Here is how I searched 12 crystals that contain oxygen for a longitudinal speed of sound of 4.21 km/s, within 0.20 km/s. The runs used PBE+D3 in SIESTA, one candidate at a time. From earlier calculations, the candidates have the following mean nearest-neighbour distances.

```
candidate                  mean nearest-neighbour distance (Å)
In2Ag3BiO6 (C2/m)                                         2.15
MgZnAl4O8 (F-43m)                                         1.94
LiBiO3 (R-3c)                                             1.96
LaAlO3 (cubic perovskite)                                 2.06
LiAuO (I4/mmm)                                            1.98
Zn3CdO4 (P3m1)                                            2.01
SiCO4 (C222_1)                                            1.44
GeO2 (P4_2/mnm)                                           1.91
Ba2ZnHgO4 (P4/mmm)                                        2.19
AlGa2InO6 (R3)                                            1.95
CdSnO3 (R32)                                              2.15
ZnO (wurtzite)                                            2.00
```

Earlier results for crystals that contain oxygen show that those with a larger mean nearest-neighbour distance mostly have a lower longitudinal speed of sound. I used that to pick the next candidate.

I started with GeO2, which gave 7.46 km/s. Too high. Next was Ba2ZnHgO4, with a larger mean nearest-neighbour distance of 2.19 Å. The result was 3.33 km/s. That falls short. A crystal with a smaller mean nearest-neighbour distance should help, so I ran In2Ag3BiO6, whose mean nearest-neighbour distance is 2.15 Å. It gave 4.30 km/s. That matches 4.21 km/s within the tolerance. This is the one. It took three runs.